Problem: at which thickness of a film with (11-20) faces does the density of states near the Fermi level of TaN (WC type) reach 0.487 states/eV per atom, within 0.003 states/eV per atom? I answer this with r2SCAN calculations in the unnamed code. The settings available to me are 4.4, 5.9, 7.4 and 8.9 Å, and nothing in between.

Starting at 5.9 Å, I get 0.542 states/eV per atom. This is too high, and one run does not tell me which way to go, so I try 4.4 Å. It gives 1.010 states/eV per atom. That moved away from the target. I turn back and run at 8.9 Å, which gives 0.479 states/eV per atom. Since the results at 5.9 Å and 8.9 Å bracket the target, I run next at 7.4 Å, between the two, and get 0.487 states/eV per atom. With this I have met the target of 0.487 states/eV per atom after four runs.